# Crystals that contain arsenic screened for density

The task is to find, among 12 crystals that contain arsenic, one with a density of 5.936 g/cm³, within 0.090 g/cm³. Candidates are calculated one by one with PBE in VASP.

Each candidate's mean atomic mass is already available. The table shows it:

```json
[
  {"candidate": "Ga2BAs3", "structure": "I-4m2", "mean atomic mass (u)": 62.5},
  {"candidate": "Al4As", "structure": "P4/mmm", "mean atomic mass (u)": 36.6},
  {"candidate": "Sc3As", "structure": "Immm", "mean atomic mass (u)": 52.4},
  {"candidate": "As5S", "structure": "P-6m2", "mean atomic mass (u)": 67.8},
  {"candidate": "AlGa5As6", "structure": "P3m1", "mean atomic mass (u)": 68.8},
  {"candidate": "TlAs2", "structure": "P4/nmm", "mean atomic mass (u)": 118.1},
  {"candidate": "CdGeAs2", "structure": "R3m", "mean atomic mass (u)": 83.7},
  {"candidate": "As5S", "structure": "P-62m", "mean atomic mass (u)": 67.8},
  {"candidate": "SbAs", "structure": "zinc blende", "mean atomic mass (u)": 98.3},
  {"candidate": "LiAgAs", "structure": "P4/nmm", "mean atomic mass (u)": 63.2},
  {"candidate": "AsP2", "structure": "Pnnm", "mean atomic mass (u)": 45.6},
  {"candidate": "Al2BAs2", "structure": "P-6m2", "mean atomic mass (u)": 42.9}
]
```

Among crystals that contain arsenic, those with a higher mean atomic mass mostly have a higher density. We use this trend to choose the next candidate. We start with Sc3As, which gives 4.062 g/cm³. The result is below the target, so we pick a crystal with a higher mean atomic mass. This is SbAs, with 98.3 u. It yields 4.622 g/cm³. Too low. Next comes TlAs2, whose mean atomic mass is higher at 118.1 u. Its result is 6.940 g/cm³. The search ends without a match. The results so far and the search rule place the wanted mean atomic mass between 98.3 u and 118.1 u. None of the untried candidates falls in that range. The closest result was 6.940 g/cm³, for TlAs2.